At which pressure does PbSe (rock salt) attain a minimum direct gap of 0.463 eV within 0.005 eV? I address this question with r2SCAN in GPAW. The structures used here had been relaxed beforehand with PBEsol, a different method. For this question I was limited to 0, 0.5, 1 and 1.5 GPa.

My first run, at 0 GPa, gives 0.495 eV.
I began at an extreme of the setting range and obtained a value above the target. That left settings on one side only, and I continued with 0.5 GPa, which yielded 0.461 eV.
This matches the target of 0.463 eV within the tolerance, so I stopped the search after two runs.